# Finding the biaxial strain in the (100) plane that gives TiIr2WO8 (Cmm2) a target mean nearest-neighbour distance

Here we search for the biaxial strain in the (100) plane that brings the mean nearest-neighbour distance of TiIr2WO8 (Cmm2) to 1.934 Å within 0.001 Å, using PBEsol in VASP. Only -1, -0.5, 0, +0.5 and +1 % can be chosen as settings for a run.

Our first calculation is at +0.5 %. It gives 1.931 Å.

The current value is too low, and since stretching a crystal usually moves its atoms apart, we choose +1 % for the next run. It yields 1.934 Å.

This matches the target of 1.934 Å within the tolerance, so the search stops after two runs.